We sought the biaxial strain in the (001) plane at which the volume per atom of BPO4 (P1) reaches 9.827 Å³, within 0.020 Å³, using PET-MAD-S 1.6 calculations in UPET. The accessible settings are restricted to -3, -2, -1 and 0 %.

We started at -2 % and obtained 9.653 Å³. So far the result is too low. It is known that stretching a crystal usually gives it more volume. The search therefore moves to 0 %. There the value is 9.984 Å³.

From the last two runs, a linear estimate puts the target at about -0.9 %. The run at the nearest setting, -1 %, yielded 9.816 Å³. This meets the tolerance. In total, the search required three runs.